Finding the biaxial strain in the (100) plane at which Ni2Pt2Si3Ge (Pm) reaches a chosen strain normal to the plane

Calculations with MACE-MPA-0 in MACE 0.3.16 are used to find out which biaxial strain in the (100) plane brings the strain normal to the plane of Ni2Pt2Si3Ge (Pm) to -0.882 %, to within 0.200 %. Only a fixed set of settings is available for the runs, namely -2, -1, +1 and +2 %.

Starting at -2 %, the calculated value is 2.179 %. The current result is too high. From physics it is known that a crystal that is stretched in a plane usually gets thinner across it. Following this, the next run used -1 % and gave 1.015 %. From the last two runs, a straight line would reach the target near +0.6 %. Since the nearest available setting is +1 %, the next run uses it and gives -0.941 %. The result is within the tolerance, so the search is complete after three runs.